Which crystal should we pick? The candidates are 10 indium-doped crystals. The goal is a change in volume per atom of 2.45 %, within 0.10 %. We compute the change in volume per atom of each candidate separately, with PBEsol in the unnamed plane-wave code. The table below lists the distance to the site's neighbours for each candidate. These values come from earlier calculations.

```
candidate    crystal structure                      defect  mean distance to neighbours (Å)
W3Si5Ge                   Fmm2  In-doped, cell of 27 atoms                            2.709
MgZnCdO3                    Cm  In-doped, cell of 36 atoms                            2.081
Ge2N2O                  Cmc2_1  In-doped, cell of 40 atoms                            2.065
CuAgHgGeTe4                I-4  In-doped, cell of 32 atoms                            2.783
CaPd5Se                 P4/mmm  In-doped, cell of 28 atoms                            2.834
AlN                   wurtzite  In-doped, cell of 48 atoms                            2.103
Al10WMo                   P312  In-doped, cell of 48 atoms                            2.845
GeSe2                    I-42d  In-doped, cell of 48 atoms                            2.585
Mo3Ge                    Pm-3n  In-doped, cell of 32 atoms                            2.806
Al2Ru                     Fddd  In-doped, cell of 48 atoms                            2.713
```

We can use a trend seen in indium-doped crystals. Those with a larger distance to the site's neighbours mostly have a smaller change in volume per atom. The first candidate is In-doped Al10WMo. Its change in volume per atom comes out at 1.05 %. To bring the value up, the next candidate has a smaller distance to the site's neighbours: In-doped GeSe2 (2.585 Å). The result is −0.99 %. The result for In-doped GeSe2 moved away from the target. This goes against the rule of thumb. So the distance to the site's neighbours is not all that counts. We carry on. With the result below the target, the search moved to In-doped Ge2N2O, whose distance to the site's neighbours is smaller at 2.065 Å, and obtained 2.45 %. That is our crystal. In total we made three runs.